A target band gap of 1.28 eV, with a tolerance of 0.02 eV, is set for ZnSiN2 (P3m1). The required biaxial strain in the (0001) plane is located by calculations with PBEsol+U in VASP 6.6.1. No settings other than -2, -1, 0, +1 and +2 % can be used for runs.

The search is started at 0 %, where 1.13 eV is obtained. A second run at -2 % is needed, because the first value is too low and one run gives no direction. It yields 1.28 eV. This is within the tolerance, and the search ends after two runs.